I wanted the biaxial strain in the (001) plane at which Mg6ZnSnSe8 (C2/m) has a mean nearest-neighbour distance of 2.740 Å, to within 0.002 Å. To find it, I ran MACE-MPA-0 in MACE 0.3.16. Runs are possible at -3, -2, -1 and 0 % and at no other settings.

At 0 % the result is 2.753 Å.
The result so far is too high. Since stretching a crystal usually moves its atoms apart, I moved to -1 %, which gives 2.741 Å.
The target of 2.740 Å is met within the tolerance, and the search stops.